### MoSi2 (I4/mmm): basal-plane product of resistivity and mean free path against pressure

Which pressure brings the basal-plane product of resistivity and mean free path of MoSi2 (I4/mmm) to 58.3 ×10⁻¹⁶ Ω m², within 0.3 ×10⁻¹⁶ Ω m²? PBEsol calculations in VASP give the answer. We can run at 0, 3, 6 and 12 GPa only.

At 3 GPa, the first run gives 57.4 ×10⁻¹⁶ Ω m². That is too low, and one run does not show which way to go, so a second run follows at 12 GPa: 54.2 ×10⁻¹⁶ Ω m². Drawing a straight line through the last two results puts the target near 0.5 GPa. The closest available setting is 0 GPa, which gives 58.9 ×10⁻¹⁶ Ω m². The target of 58.3 ×10⁻¹⁶ Ω m² falls between the results for 0 GPa and 3 GPa, and neither is close enough. The best available is 0 GPa, with 58.9 ×10⁻¹⁶ Ω m². Interpolating linearly between the two gives about 1.2 GPa.